Screening crystals of three elements for a target volume per atom

The question was which of 12 crystals of three elements had a volume per atom of 21.1 Å³, within 0.8 Å³. The volume per atom was calculated with r2SCAN in GPAW, one candidate at a time.

The table below lists the mean atomic mass of the candidates, which was known before the search began.

| candidate | mean atomic mass (u) |
|---|---|
| BaMg2Pb (P4/mmm) | 98.28 |
| ZnPtO3 (Cmcm) | 61.69 |
| AlBN2 (P-4m2) | 16.45 |
| TaNbP2 (P1) | 83.95 |
| Si2GeSn5 (Cm) | 90.29 |
| Si5Ge2C3 (Cm) | 32.17 |
| LiZn2Rh (Heusler) | 60.15 |
| In3Ni2Ag (Cmmm) | 94.95 |
| ZnSnTe2 (R-3m) | 109.82 |
| Sc2CuSn (F-43m) | 68.04 |
| GaInAs2 (P4/mmm) | 83.60 |
| Cu2AuSn (P4/mmm) | 110.69 |

Earlier results for crystals of three elements had shown that those with a higher mean atomic mass mostly had a larger volume per atom, and this guided the choice.

Starting with LiZn2Rh, the calculation gave 13.3 Å³. This was too low, so a crystal with a higher mean atomic mass was taken next: Si2GeSn5, whose mean atomic mass was 90.29 u. It gave 29.4 Å³. A straight line through the last two results put the target at a mean atomic mass of about 74.75 u. Of the candidates left, Sc2CuSn came nearest, at 68.04 u, and it gave 19.9 Å³. As the value was below the target, GaInAs2 was calculated next, having a higher mean atomic mass, 83.60 u. It gave 21.1 Å³. The crystal examined last was accordingly the one being looked for.